# Setting the lattice parameter b of W3Si5Ge (Fmm2) by adjusting the pressure

The task is to find the pressure at which W3Si5Ge (Fmm2) has a lattice parameter b of 13.5771 Å, to within 0.0200 Å. The lattice parameter b is calculated with PBE in VASP 6.6.1. The available settings are 0, 4, 8, 12 and 16 GPa, and no other values can be run.

Starting at 4 GPa, we obtain 13.7002 Å.

The value so far is too high. Since pressure usually shortens the lattice parameters, the next setting to try is 12 GPa, which gives 13.5421 Å.

With the target somewhere between the results at 4 GPa and 12 GPa, the next setting is 8 GPa, lying between them. This gives 13.6183 Å.

No setting meets the target. The target of 13.5771 Å falls between the results for 8 GPa and 12 GPa, two neighbouring settings, yet both miss it by more than the tolerance. The nearest result comes from 12 GPa, at 13.5421 Å, and a straight line between the two gives roughly 10.2 GPa.